Screening films with (010) faces for a wanted ionisation energy

We are looking for a crystal among 15 films with (010) faces with an ionisation energy of 4.802 eV, give or take 0.100 eV. Each candidate is calculated in turn with PBEsol in SIESTA.

From previous calculations, we already know the band gap of every candidate. They are listed below.

| candidate | crystal structure | film | band gap (eV) |
|---|---|---|---|
| CaCl2(010) | Pnnm | 9.6 Å | 5.292 |
| ZrS2(010) | P2_1/c | 6.3 Å | 0.841 |
| Ge3Te2S(010) | Cm | 8.1 Å | 0.748 |
| HfSnO4(010) | Cmmm | 10.2 Å | 1.187 |
| Ge3SnTe4(010) | Cm | 6.3 Å | 0.403 |
| CaF2(010) | Pmc2_1 | 4.2 Å | 5.876 |
| PbF2(010) | Pnma | 5.8 Å | 4.215 |
| NaHO(010) | P2_1/m | 8.4 Å | 2.975 |
| PbSO3(010) | P2_1/m | 5.3 Å | 3.232 |
| Ca2ZrSnS6(010) | P2_1/c | 3.5 Å | 0.936 |
| Ga3InSbAs3(010) | Cm | 4.2 Å | 1.553 |
| Ga2Se3(010) | Cc | 5.8 Å | 1.388 |
| MgGeN2(010) | Pna2_1 | 16.6 Å | 2.303 |
| Ga3AsP2(010) | Imm2 | 17.5 Å | 0.843 |
| NaInI2(010) | – | 12 Å, Na at the surface | 1.399 |

The choice is guided by a trend seen in earlier results for films with (010) faces: the ones with a larger band gap mostly have a higher ionisation energy. The first candidate, MgGeN2(010), gives 5.329 eV. Too high, so the next candidate should have a smaller band gap. We take Ga3InSbAs3(010) (1.553 eV) and get 5.047 eV. From the last two results, a straight line suggests a band gap of about 0.901 eV. Among the remaining crystals, Ca2ZrSnS6(010) with 0.936 eV is closest. It gives 5.295 eV. Ca2ZrSnS6(010) does not follow the rule of thumb: its result moved away from the target. So the band gap is not everything, and we continue. To bring the value down, we choose a crystal with a smaller band gap, namely Ge3SnTe4(010) (0.403 eV). The result is 4.679 eV. A linear estimate from the last two results points to a band gap of roughly 0.509 eV. The closest remaining candidate is Ge3Te2S(010), at 0.748 eV, which gives 4.742 eV. The result falls inside the tolerance, so this crystal is the one we were after.